**Matching a wanted maximum zone-centre phonon frequency without LO shift within a set of crystals that contain magnesium**

Which of 13 crystals that contain magnesium has a maximum zone-centre phonon frequency without LO shift of 550 cm⁻¹, within 20 cm⁻¹? The maximum zone-centre phonon frequency without LO shift is calculated for one candidate at a time with MACE-MPA-0 in MACE.

Earlier calculations provide the volume per atom for every candidate, as given in the following table.

| candidate | structure | volume per atom (Å³) |
|---|---|---|
| SrMgHfTiO6 | Pmmm | 12.78 |
| MgZn2Te2Se | Cm | 29.16 |
| MgCo4O5 | R3m | 12.34 |
| Mg5PbTe5Se | P3m1 | 35.34 |
| Mg2InPd | F-43m | 18.56 |
| MgHg3O4 | Amm2 | 17.42 |
| La2MgSnO6 | P4/mmm | 13.03 |
| MgCu5O6 | P3m1 | 11.70 |
| MgGaCu2 | I-4m2 | 14.42 |
| Mg2Pb2Te3Se | Pmmm | 30.12 |
| MgTe | P6_422 | 30.16 |
| Mg6TeS5 | P3m1 | 24.94 |
| Mg3Cu3As4 | P-43m | 20.27 |

Among crystals that contain magnesium, a larger volume per atom has in earlier results mostly gone together with a lower maximum zone-centre phonon frequency without LO shift. The search makes use of this tendency.

The first candidate is MgHg3O4, with a maximum zone-centre phonon frequency without LO shift of 502 cm⁻¹. The result is too low, so a crystal with a smaller volume per atom is taken next: MgGaCu2, with a volume per atom of 14.42 Å³. It gives 279 cm⁻¹. Against expectation, MgGaCu2 gives a value further from the target. Volume per atom evidently does not decide the outcome alone, and the search proceeds. Since the value falls short of the target, the next candidate has a smaller volume per atom. This is MgCu5O6 (11.70 Å³), which yields 540 cm⁻¹. Since the value is sufficiently close to the target of 550 cm⁻¹, this is the crystal that was being looked for. The search required three runs.